A series of PBEsol calculations with GPAW 26.7.0 was used to identify the pressure at which the change in volume per atom of Rb2SnCl6 (Fm-3m) comes to -7.995 %, within 0.300 %. Calculations are available only at the following settings: 0.5, 1, 1.5 and 2 GPa.

An initial calculation at 2 GPa yields -9.706 %. The first run used the extreme setting and returned a value that was too low. This left settings on a single side of it, of which 1 GPa was tried next. The result was -5.856 %. From a linear estimate based on the last two runs, the target should be reached near 1.56 GPa. The run at 1.5 GPa, the nearest available setting, gives -7.930 %. This lies within the tolerance of the target value, and the search therefore stops here.